We ask which of 11 crystals that contain lead has a formation energy of -1.996 eV/atom, within 0.090 eV/atom. The formation energy is calculated with r2SCAN in VASP, one candidate at a time.

The mean nearest-neighbour distance of every candidate is already known from earlier calculations and is collected below.

```
candidate              mean nearest-neighbour distance (Å)
BaZr2PbO6 (I-42m)                                     2.23
BaTa2Al2Pb3O12 (I4mm)                                 2.10
BaSn2PbO6 (Amm2)                                      2.17
Ga5GePb2 (P3m1)                                       2.63
ZrTiPb2O6 (Pmm2)                                      2.04
Pb6Te5Se (P2/m)                                       3.21
Cs2GePbO4 (C2)                                        2.16
PbTiO3 (I4/m)                                         1.92
TaPb2SbO6 (P4/mmm)                                    2.20
HfTiPb2O6 (Imm2)                                      2.04
SnPb3Te2S2 (P4/mmm)                                   3.10
```

Earlier results for crystals that contain lead show that those with a larger mean nearest-neighbour distance mostly have a higher formation energy. This trend guides the choice among the candidates. Starting with Pb6Te5Se, we obtain a formation energy of -0.534 eV/atom. Being above the target, this result leads us to Ga5GePb2, which has a smaller mean nearest-neighbour distance of 2.63 Å. The calculation returns 0.114 eV/atom. The result for Ga5GePb2 moved away from the target, against the rule of thumb, so the mean nearest-neighbour distance is evidently not all that matters. The search continues. As the value is too high, the next candidate should have a smaller mean nearest-neighbour distance. For ZrTiPb2O6, with 2.04 Å, the calculation gives -2.663 eV/atom. A straight line through the last two results puts the target at a mean nearest-neighbour distance of about 2.18 Å. Among the remaining candidates, BaSn2PbO6 comes nearest, at 2.17 Å, and it gives -2.047 eV/atom. This crystal is therefore the one being looked for, and the search stops.